## Finding the share of Zr replaced by Nb that gives Zr2N (rutile) a chosen lattice parameter a

At which share of Zr replaced by Nb does the lattice parameter a of Zr2N (rutile) reach 5.368 Å, within 0.004 Å? Calculations with PBEsol in VASP 6.6.1 answer this. Calculations are available only at 0, 6.25, 12.5 and 25 %.

At 25 %, the first run gives 5.297 Å.

Too low at the end of the range: the first run leaves only one side to search. Running 12.5 % next gives 5.334 Å.

A straight line through the last two runs reaches the target at about 1.0 %. The nearest available setting, 0 %, gives 5.371 Å.

That is close enough to 5.368 Å. The search needed three runs in all.

The table below lists all runs in the order in which they were made.

\begin{tabular}{lr}
\hline
share replaced (\%) & a (Å) \\
\hline
25 & 5.297 \\
12.5 & 5.334 \\
0 & 5.371 \\
\hline
\end{tabular}